**Search for the biaxial strain in the (110) plane that gives YTaCu2Si4 (P4mm) a target density**

At which biaxial strain in the (110) plane does YTaCu2Si4 (P4mm) have a density of 6.64 g/cm³? A deviation of up to 0.02 g/cm³ is accepted. The search uses PBEsol calculations run in VASP. Calculations can be performed at 0, +0.8, +1.6 and +2.4 % and at no other setting.

Run 1: +2.4 %. Result: 6.61 g/cm³.

The current value is too low. It is known that stretching a crystal usually lowers its density. The next setting is chosen on that basis. The run uses +0.8 %. It gives 6.76 g/cm³.

The target is enclosed by the runs at +0.8 % and +2.4 %. The next run is placed at +1.6 %. The result is 6.69 g/cm³.

The search ends without a match. The target, 6.64 g/cm³, falls between the results for +1.6 % and +2.4 %. These two settings are adjacent. Neither lies within the tolerance. The best result is 6.61 g/cm³, obtained with +2.4 %. Interpolating linearly gives about +2.10 %.